Among 13 crystals that contain lithium, the aim is to find one with a formation energy of -2.21 eV/atom, within 0.09 eV/atom, by calculating the formation energy with PBEsol in Quantum ESPRESSO for one candidate after another. Listed below is the volume per atom of each candidate, taken from earlier calculations.

| candidate | volume per atom (Å³) |
|---|---|
| Li7TaO6 (R3) | 9.107 |
| CsLiAu2Cl6 (I-4m2) | 27.665 |
| LiAg (CsCl type) | 15.034 |
| LiMnF3 (cubic perovskite) | 13.669 |
| Li2WSnO6 (P4/m) | 11.281 |
| Li4NbO4 (I4/m) | 10.538 |
| LiVSO (R3m) | 11.002 |
| LiAuSi2B2 (P-3m1) | 12.986 |
| LiYO2 (I4_1/amd) | 12.545 |
| Li3VO4 (I-42m) | 10.452 |
| LiAgCS3 (Cc) | 17.905 |
| Li2TaAgO4 (P-6m2) | 12.799 |
| LiMgPt6 (P4/mmm) | 14.450 |

Among crystals that contain lithium, a larger volume per atom has mostly gone with a higher formation energy in earlier results, and this guides the search.

The first candidate is LiAgCS3, and its formation energy comes out as -0.21 eV/atom.

Next, because the value is too high, comes Li7TaO6, whose volume per atom of 9.107 Å³ is smaller. Its result is -2.25 eV/atom.

Since this is within the tolerance of the target value, this crystal is the one that was looked for, found after two runs.